Biaxial strain in the (001) plane required for a target mean nearest-neighbour distance in Sr2VO4 (I4/mmm)

At which biaxial strain in the (001) plane does the mean nearest-neighbour distance of Sr2VO4 (I4/mmm) reach 2.1116 Å, within 0.0007 Å? This is answered with CHGNet 0.3.0 calculations in the chgnet package. The available settings are limited to -1.5, -0.75, 0, +0.75 and +1.5 %.

At 0 % the result is 2.1200 Å.

Since the value is too high and a single run gives no direction, the next run is at +1.5 %. Result: 2.1114 Å. This meets the target of 2.1116 Å within tolerance, so no further runs are needed.